This search aims to find which of 13 films that contain tantalum reaches an ionisation energy of 6.522 eV, to within 0.100 eV. The calculations use r2SCAN in the unnamed code, one crystal after another. Earlier calculations already provide the band gap of each candidate, listed in the table below.

```
candidate	crystal structure	film	band gap (eV)
TaAgS3(110)	Cmcm	13.0 Å	0.3
ScHfTaO6(100)	P4_2nm	7.2 Å	3.9
TaC(110)	zinc blende	6.8 Å	0.3
LaTaO4(110)	Cmc2_1	3.8 Å	4.8
Sr2TaGaO6(100)	I4/m	8.3 Å	3.6
Ta2O5(100)	Cmmm	3.9 Å	3.5
YTaO4(110)	C2/c	14.2 Å	4.5
Zr2TaSiC4(11-20)	P3m1	6.8 Å	0.2
Li2TaSbO6(11-20)	R-3	10.4 Å	3.0
Mg2TaN3(010)	C2/m	9.2 Å	0.9
TaZn2N3(100)	Cmc2_1	4.9 Å	2.3
ScZrTaO6(100)	P4_2nm	9.6 Å	4.1
TaGaO4(010)	P2/c	16.7 Å	3.8
```

In earlier calculations on films that contain tantalum, a larger band gap has mostly been accompanied by a higher ionisation energy, which gives the search a sensible direction.

To start with, Zr2TaSiC4(11-20) is calculated and gives 3.400 eV.

The value lies below the target. A larger band gap is needed, and ScHfTaO6(100), with 3.9 eV, gives 7.939 eV.

A linear estimate places the target at a band gap of around 2.7 eV, so the next candidate is Li2TaSbO6(11-20), whose band gap is 3.0 eV. It gives 7.449 eV.

A straight line through the last two results puts the target at a band gap of about 1.3 eV. Of the crystals left, Mg2TaN3(010) comes closest with 0.9 eV, and it gives 4.683 eV.

Joining the last two results with a straight line points to a band gap of about 2.3 eV. Among those still untried, TaZn2N3(100) (2.3 eV) is nearest, and its result is 5.582 eV.

After five runs, the search ends without a match. Judging by the results gathered so far and the rule that steered the search, the crystal we are looking for should have its band gap somewhere between 2.3 eV and 3.0 eV, yet none of the candidates still untried falls in that window. The nearest result came from Li2TaSbO6(11-20), at 7.449 eV.